# Volume per atom of CdTe (zinc blende) as a function of biaxial strain in the (111) plane

Here the volume per atom of CdTe (zinc blende) should come out at 33.57 Å³, within 0.08 Å³. The unknown is the biaxial strain in the (111) plane. We search for it with PBEsol runs in VASP. Only a fixed set of settings is allowed: -2, -1, 0, +1 and +2 %.

We start at 0 %. The result is 34.22 Å³. The result so far is too high. Physics gives a guide here: stretching a crystal usually gives it more volume. Following it, we choose −2 % and obtain 33.42 Å³. The target is now bracketed by −2 % and 0 %. In between lies −1 %. There the value is 33.82 Å³. No setting meets the target. The settings −2 % and −1 % are neighbours, and 33.57 Å³ falls between their results. Both miss the tolerance. The nearer is −2 %, with 33.42 Å³. Linear interpolation puts the target at roughly −1.6 %.